Sought here is the share of Ni replaced by Pt that gives Ni2SiGe (P2_1/m) a lattice parameter b of 3.340 Å within 0.020 Å. The values come from PET-OMat-S in UPET. At settings other than 0, 25, 50, 75 and 100 %, no runs can be done.

The search begins at 75 %, with a result of 3.603 Å. One point cannot show which way lowers the value, so a second run is made at 50 %: 3.564 Å. Still short of the target, so the search continues to 0 %: 3.338 Å. This falls within the tolerance, so the search for 3.340 Å ends with three runs.